We sought the biaxial strain in the (110) plane at which the volume per atom of CaB6 (Pm-3m) reaches 10.255 Å³ to within 0.020 Å³, using PET-OMat-S+D3(BJ) calculations in UPET 0.3.1. Runs are available at 0, +0.8, +1.6 and +2.4 % and at no other settings.

The first calculation, at +1.6 %, gave 10.135 Å³. It is known that stretching a crystal usually gives it more volume. With the current value too low, the search moved to +2.4 %, where the result was 10.242 Å³. With this value inside the tolerance, the search was concluded.